## Finding the biaxial strain in its plane that gives Sb2S3 (single layer) a chosen electron affinity

This section looks for the biaxial strain in its plane that gives Sb2S3 (single layer) an electron affinity of 5.346 eV, allowing a tolerance of 0.020 eV. The calculations were carried out with PBEsol+D3 in SIESTA. Because the available runs cover just -1, -0.5, 0, +0.5 and +1 %, the question can only be answered to the resolution of these settings.

A first run was made at 0 %, and the result is 5.211 eV. As the value is too low and the right direction is not yet known, the next run was at −1 %. It gives 5.038 eV. A straight line through the last two runs reaches the target at about +0.78 %. The nearest available setting is +1 %, which gives 5.376 eV. The results at 0 % and +1 % are on either side of the target, so +0.5 % was chosen next. This gives 5.295 eV. No setting gave a result within the tolerance. The target of 5.346 eV lies between the results for +0.5 % and +1 %, which are neighbouring settings, but neither is close enough. The nearer of the two is +1 %, with 5.376 eV, and a straight line between the two results reaches the target at about +0.81 %.

The table below lists all of the runs described above, in the order in which they were carried out.

| strain (%) | electron affinity (eV) |
|---|---|
| 0 | 5.211 |
| −1 | 5.038 |
| 1 | 5.376 |
| 0.5 | 5.295 |